### Finding the strain along [1-100] under uniaxial stress that gives ScInCu2O4 (P-3m1) a chosen density

At what strain along [1-100] under uniaxial stress does the density of ScInCu2O4 (P-3m1) reach 5.27 g/cm³, to within 0.01 g/cm³? We answer this with calculations using PBE in VASP 6.6.1. The choice is restricted to -2, -1, 0, +1 and +2 %, since these are the only settings at which a run can be made.

Our first calculation is made at −2 %. It gives 5.38 g/cm³. So far the value is too high. Physics gives a clear hint here: stretching a crystal usually lowers its density. Following that hint, we move to −1 % and obtain 5.35 g/cm³. By a straight-line estimate from the two latest runs, we need about +1.7 %. The closest setting is +2 %, which gives 5.27 g/cm³. The search is finished, since this value is close enough to 5.27 g/cm³. It took three runs.